The question is which of 11 point defects in crystals that contain zinc reaches a maximum gap near the Fermi level of 0.87 eV, within 0.09 eV. Each candidate is calculated in turn, with LDA in CP2K. Earlier calculations give the distance to the site's neighbours of each candidate. The table lists them.

\begin{tabular}{lrrr}
\hline
candidate & crystal structure & defect & mean distance to neighbours (Å) \\
\hline
Mg2ZnO3 & P3m1 & 8.33\% Al & 1.796 \\
ZnSe & wurtzite & 8.33\% Al, +2\% biaxial strain in the (0001) plane & 2.452 \\
Zn6TeSe3S2 & Pm & P-doped, cell of 24 atoms & 2.281 \\
Zn2SeS & I-42m & 25\% P & 2.294 \\
Zn5CdTeSe5 & Cm & 10\% Cu & 2.379 \\
MgZnAl4O8 & F-43m & F-doped, cell of 28 atoms & 2.072 \\
ZnAl4CdO8 & F-43m & 25\% Ge & 2.048 \\
Zn3CdTe4 & Pm & 8.33\% Al & 2.648 \\
ZnGeP2 & I-42d & Ga-doped, cell of 40 atoms & 2.348 \\
ZnAl2O4 & spinel & 25\% Si & 1.794 \\
Mg2Zn2CdO5 & Cm & 25\% Y & 2.121 \\
\hline
\end{tabular}

Guide for the search: in earlier results for point defects in crystals that contain zinc, the maximum gap near the Fermi level is mostly smaller where the distance to the site's neighbours is larger.

The search starts with Ga-doped ZnGeP2. Result: 1.08 eV.

The last result is too high, so the search moves to a larger distance to the site's neighbours. Zn5CdTeSe5 with 10% Cu (2.379 Å) gives 0.78 eV.

This crystal meets the target. The search is complete.